The question here is which biaxial strain in the (001) plane sets the in-plane stress of Al2In3As5 (Cm) to −1.63 GPa, within 0.20 GPa, and we answer it with r2SCAN calculations in VASP. Only the settings -1.5, -0.75, +0.75 and +1.5 % are open to calculation.

Our first run uses +0.75 % and returns 0.81 GPa.

So far the result is too high, and more stretching needs more tensile stress. The search therefore continues with −0.75 % and obtains −0.86 GPa.

The last two runs, joined by a straight line, point to about −1.44 %. At −1.5 %, the nearest available setting, the result is −1.74 GPa.

The value falls within the tolerance, and the search concludes here.